## Which of the crystals of space group Pm that contain sulfur has the wanted band gap

Our goal is a crystal with a band gap of 2.4 eV, allowing 0.1 eV either way. There are 8 crystals of space group Pm that contain sulfur to choose from, and each calculation, done with HSE06@PBE in GPAW, covers one of them. The atomic positions and cell shapes were taken from a relaxation with PBE.

We already know the mean atomic mass of every candidate, as listed below.

| candidate | mean atomic mass (u) |
|---|---|
| MgZn3SeS3 | 49.45 |
| Cd8Te3Se2S3 | 96.01 |
| MgCd3SeS3 | 67.09 |
| Zn7HgS8 | 57.17 |
| TaSbS5 | 66.14 |
| In4TeS3 | 85.38 |
| MgHg3SeS3 | 100.15 |
| ZnCd5Se5S | 87.86 |

Among crystals of space group Pm that contain sulfur, a higher mean atomic mass has mostly gone with a smaller band gap in earlier results, which tells us where to look. First up is In4TeS3, with a result of 1.6 eV. Being below the target, the result points to a lower mean atomic mass. For TaSbS5 (mean atomic mass 66.14 u), the calculation gave 1.3 eV. The result for TaSbS5 moved away from the target, against the rule of thumb. So the mean atomic mass is not all that counts here. Since the result is too low, MgZn3SeS3 comes next. Its mean atomic mass of 49.45 u is lower. The calculation gives 2.9 eV. The last two results define a straight line that meets the target at a mean atomic mass of around 54.67 u. The nearest remaining crystal is Zn7HgS8 (57.17 u), which gives 2.4 eV. This crystal fits the target, and the search is done.